## Selecting among crystals of space group Cm by band gap

This section identifies which of 11 crystals of space group Cm reaches a band gap of 5.9 eV to within 0.2 eV. Each candidate is calculated in turn with HSE06@PBE in GPAW 26.7.0. Prior to these calculations, the structures were relaxed with PBE. The candidates and their known mean atomic mass are as follows.

```
candidate    mean atomic mass (u)
ZnBe5O6                      17.2
AlGa3B2P6                    37.0
ZnAlGa3CdO8                  38.7
MgZn2CdO4                    41.4
Si7GeSn2                     50.7
Al2Ga4Sb3P3                  65.9
LuAl3O6                      35.2
AlIn2As3                     80.2
B6PN5                        13.8
Cd2SeS                       84.0
Y2In3BN6                     51.4
```

Earlier results for crystals of space group Cm show that those with a higher mean atomic mass mostly have a smaller band gap. This guides the choice of candidates.

AlGa3B2P6 is calculated first and gives a band gap of 1.6 eV. This is below the target, so a crystal with a lower mean atomic mass is next: ZnBe5O6, with 17.2 u. It gives 6.0 eV. It is the crystal that was looked for, and the search ends here.